The band gap of crystals that contain aluminium and a search for a chosen value

The question here was which of the 13 crystals that contain aluminium reaches a band gap of 0.861 eV to within 0.100 eV. I used PBE in VASP and calculated the candidates one after the other. The atomic positions and cell shapes come from a relaxation that I had done before with PBEsol. The candidates and their known mean atomic mass are given in the following table.

<table>
<tr><th>candidate</th><th>mean atomic mass (u)</th></tr>
<tr><td>Al3GaP4 (P-43m)</td><td>34.3</td></tr>
<tr><td>AlInO3 (R3)</td><td>38.0</td></tr>
<tr><td>MgZnAl4O8 (F-43m)</td><td>23.3</td></tr>
<tr><td>AlGa4Sb5 (R3m)</td><td>91.5</td></tr>
<tr><td>Al3Ga3Au2 (P-4m2)</td><td>85.5</td></tr>
<tr><td>AlGa2In3As3P3 (Cm)</td><td>69.0</td></tr>
<tr><td>Sc3Ta3Al2N2 (Amm2)</td><td>76.0</td></tr>
<tr><td>AlNi6Au (P4/mmm)</td><td>72.0</td></tr>
<tr><td>TiAl2PbO6 (I-42m)</td><td>40.5</td></tr>
<tr><td>AlNiCu2 (F-43m)</td><td>53.2</td></tr>
<tr><td>AlInP2 (P3m1)</td><td>50.9</td></tr>
<tr><td>LaMn4Al8 (I4/mmm)</td><td>44.2</td></tr>
<tr><td>Ta3Al3C5 (P6_3/mmc)</td><td>62.2</td></tr>
</table>

Since earlier results for crystals that contain aluminium show that a higher mean atomic mass mostly means a smaller band gap, I used the mean atomic mass to decide where to look next.

1. My first calculation was for AlNiCu2, with a result of 0.000 eV.
2. The value was too low. I therefore picked TiAl2PbO6, with a lower mean atomic mass of 40.5 u, and got 0.845 eV.

That meets the target of 0.861 eV within the tolerance, so this is the crystal I wanted, found after two runs.